## Searching crystals that contain niobium for a given density of states near the Fermi level

Which of 12 crystals that contain niobium has a density of states near the Fermi level of 0.98 states/eV per atom, within 0.02 states/eV per atom? To answer this, the candidates are calculated one at a time with LDA in FLEUR. The geometry of each crystal was relaxed beforehand, using r2SCAN. The candidates and their known values of mean atomic mass are shown below.

| candidate | structure | mean atomic mass (u) |
|---|---|---|
| TaNbVN3 | P3m1 | 61 |
| ZrNb3Mo2C3 | P3m1 | 66 |
| Ti2Ta2NbC5 | Imm2 | 61 |
| BaNbO3 | cubic perovskite | 56 |
| Nb2AlC | P6_3/mmc | 56 |
| Hf3Nb3C4 | P3m1 | 86 |
| NbAl3Mo4 | P4/mmm | 70 |
| Ta2Nb3N5 | R-3m | 71 |
| NbN | wurtzite | 53 |
| TiNb2Ru3 | P4/mmm | 89 |
| NbN | Cm | 53 |
| Sr2TiNbO6 | P4/mmm | 41 |

Earlier work on crystals that contain niobium gives a rule. A higher mean atomic mass mostly means a higher density of states near the Fermi level. The search follows this rule.

First, TaNbVN3 is calculated. The result is 0.61 states/eV per atom.

The result is too low. The next candidate is Hf3Nb3C4, with a higher mean atomic mass of 86 u. It gives 0.63 states/eV per atom.

This falls short of the target. The next crystal, TiNb2Ru3, has a higher mean atomic mass of 89 u. Its result is 0.99 states/eV per atom.

That matches the target. No further crystal needs to be checked.